## HfSeS (single layer): biaxial strain in its plane required for a target film height

For HfSeS (single layer), the biaxial strain in its plane giving a film height of 2.958 Å within 0.004 Å is located with PBEsol calculations in Quantum ESPRESSO. Computations were restricted to 0, +0.8, +1.6 and +2.4 %.

The first run, at +2.4 %, gives 2.931 Å. The first run, at the limit of the available settings, gave too low a value. Only the settings on one side are left, and +0.8 % is tried next: 2.986 Å. A linear estimate from the last two runs puts the target at about +1.61 %. The nearest setting available is +1.6 %, which gives 2.959 Å. The target of 2.958 Å is thus met within tolerance, after three runs.